Goal: find a crystal among 12 crystals that contain arsenic with an estimated Vickers hardness of 2.9 GPa ± 0.1 GPa. Each candidate gets its own PET-OMat-S run in UPET. Here is the bulk modulus for each candidate, taken from earlier calculations.

\begin{tabular}{lrr}
\hline
candidate & structure & bulk modulus (GPa) \\
\hline
Al4Sb3As & P-43m & 52 \\
Al3GaB2As4P2 & Cm & 86 \\
Al5SbAs3P & R3m & 64 \\
AlGaAsP & I2\_12\_12\_1 & 70 \\
AlGa2In2As4P & Cm & 58 \\
Al3As2P & Imm2 & 72 \\
Al2BAs2P & P3m1 & 84 \\
In4Sb3As & P-43m & 37 \\
AlGaSbAs & Pmm2 & 53 \\
Al2InAs2N & I-4m2 & 80 \\
GaInAsN & Pmm2 & 79 \\
Al2Ga2As3P & Fmm2 & 67 \\
\hline
\end{tabular}

Guide for the choice: in earlier results for crystals that contain arsenic, those with a higher bulk modulus mostly also have a higher estimated Vickers hardness. I started with Al3As2P, which gives an estimated Vickers hardness of 6.2 GPa. Too high. Going to a lower bulk modulus, I picked In4Sb3As (37 GPa), which gives 2.8 GPa. This crystal fits the target of 2.9 GPa. The search ends here.